### Screening of crystals that contain nitrogen for a target minimum direct gap

Calculations with G0W0@PBE in VASP 6.6.1 are used to find, among 13 crystals that contain nitrogen, one with a minimum direct gap of 5.328 eV within 0.100 eV. Each calculation treats a single candidate. The structures used here are those obtained earlier by relaxation with PBEsol. The table below gives the known mean atomic mass of every candidate.

```json
[
  {"candidate": "ScAlIn2N4", "structure": "Pm", "mean atomic mass (u)": 44.7},
  {"candidate": "YSc2InN4", "structure": "I-4m2", "mean atomic mass (u)": 43.7},
  {"candidate": "Al2B3N5", "structure": "C2", "mean atomic mass (u)": 15.6},
  {"candidate": "Al2B2PN3", "structure": "P3m1", "mean atomic mass (u)": 18.6},
  {"candidate": "Al2InN3", "structure": "I-4m2", "mean atomic mass (u)": 35.1},
  {"candidate": "ScAl2InN4", "structure": "P2/m", "mean atomic mass (u)": 33.7},
  {"candidate": "Sc3InN4", "structure": "P4/mmm", "mean atomic mass (u)": 38.2},
  {"candidate": "ScAlB2N4", "structure": "P-42m", "mean atomic mass (u)": 18.7},
  {"candidate": "AlGaB2N4", "structure": "Cm", "mean atomic mass (u)": 21.8},
  {"candidate": "Sc3InN4", "structure": "P-6m2", "mean atomic mass (u)": 38.2},
  {"candidate": "InB3N4", "structure": "P-43m", "mean atomic mass (u)": 25.4},
  {"candidate": "Al2B2PN3", "structure": "Pm", "mean atomic mass (u)": 18.6},
  {"candidate": "ScAl2Ga3N6", "structure": "P31m", "mean atomic mass (u)": 32.7}
]
```

Earlier results for crystals that contain nitrogen show that those with a higher mean atomic mass mostly have a smaller minimum direct gap. This guides the choice of the next candidate. For YSc2InN4, the first candidate, the calculation gives 1.554 eV. This is too low, so a crystal with a lower mean atomic mass is taken next: Al2B3N5, with a mean atomic mass of 15.6 u. It gives 5.300 eV. The crystal thus meets the target of 5.328 eV, and no further candidate is examined.